### Search over strain along [1-100] under uniaxial stress for a chosen volume per atom of TiSiC2 (P3m1)

For TiSiC2 (P3m1), the strain along [1-100] under uniaxial stress is varied until the volume per atom reaches 11.79 Å³ within 0.01 Å³. Each run is a MACE-MPA-0 calculation in MACE. The data set covers -2.4, -1.6, -0.8 and 0 % and no intermediate settings.

Starting at 0 % gives a value of 11.90 Å³. The value so far is too high. Since stretching a crystal usually gives it more volume, the next run uses -1.6 %, which gives 11.82 Å³. By a linear estimate from the last two runs, the target lies at about -2.20 %. Running at -2.4 %, the nearest available setting, gives 11.79 Å³. That result is close enough to 11.79 Å³, and the search stops after three runs.